The question here is at which biaxial strain in the (0001) plane the density of NbWTeSe3 (P3m1) reaches 7.760 g/cm³, within 0.020 g/cm³. I answered it with rev-vdW-DF2 calculations in VASP. The calculations can only be done at 0, +1, +2 and +3 %.

The first calculation is at 0 %. The result is 7.945 g/cm³. So far the result is too high. Since stretching a crystal usually lowers its density, the next setting should be +1 %. The run with +1 % gives 7.826 g/cm³. The last two runs define a straight line. This line reaches the target at roughly +1.6 %. The run at the nearest setting, +2 %, gives 7.705 g/cm³. The target of 7.760 g/cm³ cannot be met with the available settings. It lies between the results of the neighbours +1 % and +2 %. Both results are outside the tolerance. The nearest is +2 %, at 7.705 g/cm³. The target would be reached at about +1.5 % on a straight line between them.

All runs are collected in the following table. They appear in the order in which they were done.

```
strain (%)	density (g/cm³)
0	7.945
1	7.826
2	7.705
```